We search for the pressure at which the lattice parameter b of GaInO3 (C2/m) reaches 3.0489 Å within 0.0050 Å, using r2SCAN calculations in the unnamed plane-wave code. The available settings are limited to 0, 4, 8 and 16 GPa.

The first run, at 8 GPa, gives 3.0899 Å. The current value is too high. Since pressure usually shortens the lattice parameters, the next run uses 16 GPa and gives 3.0476 Å. The search therefore ends after two runs, since the result falls within the tolerance. Between the runs, exactly 3.0489 Å corresponds to roughly 15.75 GPa.